This search looks for a crystal with a Young's modulus of 237.39 GPa, within 10.00 GPa, among 11 crystals of three elements. Each candidate is calculated separately with PET-MAD-S 1.6 as implemented in UPET 0.3.1.

The table below lists the volume per atom of each candidate, taken from earlier calculations.

| candidate | structure | volume per atom (Å³) |
|---|---|---|
| LaIr3Pb2 | P6/mmm | 21.11 |
| Mg4As2O9 | P-3c1 | 9.77 |
| TaNbGe4 | F222 | 16.06 |
| Lu4Bi3P | Pm-3m | 27.10 |
| GaIn3As4 | P-43m | 26.95 |
| Si5GeP8 | Cc | 20.90 |
| InPt6P | P4/mmm | 15.42 |
| Al3AsP2 | Cc | 21.29 |
| Ge2SnN4 | Pm | 13.66 |
| VMoC2 | R-3m | 9.66 |
| TaNbC2 | P321 | 12.22 |

Within crystals of three elements, earlier results associate a larger volume per atom mostly with a lower Young's modulus, which guides the choice.

1. The search begins with VMoC2, which gives 370.29 GPa.
2. As the result lies above the target, TaNbGe4 is chosen next for its larger volume per atom of 16.06 Å³. It yields 244.65 GPa.

With this result the target of 237.39 GPa is met within the tolerance, and the search among the crystals ends here.